# Which share of P replaced by As gives InP (zinc blende) the wanted lattice parameter a

The task for InP (zinc blende) is to find the share of P replaced by As that brings its lattice parameter a to 5.99 Å, within 0.01 Å, using vdW-DF-cx calculations in SIESTA. Only 0, 25, 50, 75 and 100 % are available as settings for the runs.

A first run is made at 100 % and gives 6.15 Å. With the starting run at the edge of the range and its value too high, all remaining candidates lie on one side. Result for 50 %: 6.04 Å. The target should fall at about 27 %, going by a straight line through the last two runs. 25 % is the nearest available choice and gives 5.99 Å. Done after three runs: 25 % gives 5.99 Å, close enough to 5.99 Å.

Runs so far, in chronological order:

\begin{tabular}{lr}
\hline
share replaced (\%) & a (Å) \\
\hline
100 & 6.15 \\
50 & 6.04 \\
25 & 5.99 \\
\hline
\end{tabular}